For TaNbV2O10 (Pm), find the biaxial strain in the (100) plane that gives a strain normal to the plane of 2.5 %, to within 0.2 %. You compute each setting with PBEsol in VASP. You can run the calculation only at -2.4, -1.2, +1.2 and +2.4 %.

Run one uses -1.2 % and returns 1.1 %. The current value is too low. From physics we know that a crystal that is stretched in a plane usually gets thinner across it, so -2.4 % is the sensible next choice. It yields 2.5 %. At -2.4 % the result, 2.5 %, lies within the tolerance. This takes two runs in total.